### Matching a prescribed electron affinity within films with (100) faces

Calculations with r2SCAN in VASP 6.6.1, carried out for one candidate at a time, are used to find which of 11 films with (100) faces has an electron affinity of 0.7 eV within 0.1 eV. The geometries used here come from an earlier relaxation with PBEsol.

Each candidate's band gap has been determined in earlier calculations. The values are as follows.

```
candidate	crystal structure	film	band gap (eV)
MgCd2Se3(100)	I-4m2	10.7 Å	2.11
Mg4ZnO5(100)	–	13 Å, Mg at the surface	0.52
Al3As2P(100)	I-4m2	6.0 Å	0.54
Al4InAs2P3(100)	Imm2	6.0 Å	0.49
CsHF2(100)	I4/mcm	15.3 Å	7.25
Zn3Hg2Te5(100)	I-4m2	6.6 Å	1.27
ZrHfO4(100)	P2_1	10.1 Å	3.86
BaAl2Te4(100)	I422	16.9 Å	2.07
Rb2CdCl4(100)	I4/mmm	10.4 Å	3.94
Hf2Ti2SO7(100)	–	8 Å, S at the surface	3.28
AlGaInBiSb4(100)	I-4	12.8 Å	0.73
```

Among films with (100) faces, a larger band gap has in earlier results mostly gone together with a smaller electron affinity, and the selection follows this relation. For the first candidate, MgCd2Se3(100), the calculation gives 4.0 eV. The value lies above the target. The search therefore moves to Rb2CdCl4(100), with a larger band gap of 3.94 eV, and obtains 2.6 eV. Since the result is too high, CsHF2(100) is chosen next for its larger band gap (7.25 eV). Its calculation yields 0.7 eV. This crystal thus meets the target of 0.7 eV within the tolerance and ends the search after three runs.